At which biaxial strain in the (001) plane does Zr5TiN6 (Pmmm) reach a density of 7.00 g/cm³, within 0.01 g/cm³? Runs with PET-OMat-S in UPET 0.3.1 answer this. We can compute at -3, -2, -1 and 0 %, and at no setting in between.

At −3 % the result is 7.18 g/cm³. As stretching a crystal usually lowers its density, a value that is too high calls for a step toward −1 %. That run gives 7.01 g/cm³. That meets the target of 7.00 g/cm³ within tolerance. Search closed after two runs.